Finding the biaxial strain in the (010) plane that gives ScTaO4 (Pc) a chosen strain normal to the plane

We look for the biaxial strain in the (010) plane that brings the strain normal to the plane of ScTaO4 (Pc) to 0.7 %, allowing a tolerance of 0.1 %. The calculations use SevenNet-0 in SevenNet 0.13.0. Calculations are available only at -2, -1, +1 and +2 %, so the answer has to be one of these settings.

The first run, at +1 %, gives −0.7 %. The value so far is too low. Since a crystal that is stretched in a plane usually gets thinner across it, the next setting to try is −2 %, which gives 1.4 %.

From a straight line through the two latest points, the target should lie at roughly −1.0 %. A run at −1 %, the nearest setting to this, yields 0.7 %. We have thus reached 0.7 % within the tolerance, and the search finishes here.